The task is to find the pressure that gives NaBiS2 (P4/mmm) a lattice parameter c of 5.51 Å within 0.01 Å. Each run is a PW91 calculation in GPAW 26.7.0. The set of possible settings is fixed: 0, 1, 2, 3 and 4 GPa.

I started at 0 GPa, which gives 5.55 Å.

So far the value is too high. The next setting follows from the fact that pressure usually shortens the lattice parameters, which points to 2 GPa. Its result is 5.51 Å.

This is close enough to 5.51 Å, and the search ends after two runs.